# Which of the crystals of space group C2 that contain phosphorus has the wanted density

The aim is to find, among 11 crystals of space group C2 that contain phosphorus, one with a density of 3.0 g/cm³, within 0.2 g/cm³. Candidates are calculated one by one with r2SCAN in VASP. The table lists the known mean atomic mass for each candidate.

| candidate | mean atomic mass (u) |
|---|---|
| TaNbP2 | 84 |
| Ta3NbP4 | 95 |
| In7As2P5 | 79 |
| AlGa2P3 | 43 |
| Al3GaIn6P10 | 57 |
| Zn2Pb2As3P | 100 |
| Zn2Sn2As3P | 78 |
| KInP2S7 | 40 |
| Zn2Ge2As3P | 66 |
| Nb4As3P | 78 |
| Zn2Si2As3P | 55 |

In earlier results for crystals of space group C2 that contain phosphorus, mean atomic mass and density mostly rise together. A candidate with a higher mean atomic mass is therefore expected to have a higher density.

The search starts with Al3GaIn6P10, which gives 4.1 g/cm³. The result exceeds the target, so a crystal with a lower mean atomic mass follows. AlGa2P3, with 43 u, gives 3.5 g/cm³. Above the target. KInP2S7 has a lower mean atomic mass, 40 u, and gives 2.6 g/cm³. The search ends here without a match. Going by the results so far and the search rule, the wanted crystal should have a mean atomic mass between 40 u and 43 u. None of the untried candidates falls in that range. The closest result was that of KInP2S7, at 2.6 g/cm³.